Searching films that contain barium for a crystal of given ionisation energy

Goal: find, among 10 films that contain barium, one with an ionisation energy of 3.319 eV (±0.080 eV). Each candidate is calculated in turn with LDA in GPAW 26.7.0. Relaxation was done separately, with PBEsol. The band gap of every candidate is already known from previous calculations:

\begin{tabular}{lrrr}
\hline
candidate & crystal structure & film & band gap (eV) \\
\hline
BaCaTe2(110) & – & 10 Å, Ca at the surface & 1.47 \\
BaTiAg2Se4(001) & I222 & 8.4 Å & 1.05 \\
BaSrTe2(110) & – & 10 Å, Sr at the surface & 1.54 \\
BaZnAsF(100) & P4/nmm & 4.2 Å & 0.95 \\
BaSrPI(11-20) & R3m & 6.9 Å & 0.60 \\
BaSrI2F2(010) & P2\_1/m & 9.1 Å & 4.01 \\
Ba2Ca3Cl10(001) & – & 10 Å, Ba at the surface & 4.07 \\
BaTa2O6(100) & Pbam & 12.2 Å & 2.61 \\
BaPbTe2(110) & – & 10 Å, Pb at the surface & 0.73 \\
BaTe(110) & – & 10 Å, Ba at the surface & 1.44 \\
\hline
\end{tabular}

Going by past results for films that contain barium, those with a larger band gap mostly show a higher ionisation energy, and the candidate is chosen accordingly.

First up: BaSrTe2(110), giving 4.544 eV. Above the target. A smaller band gap is tried with BaSrPI(11-20) (0.60 eV), which gives 3.285 eV. So this one matches 3.319 eV, and the search ends here.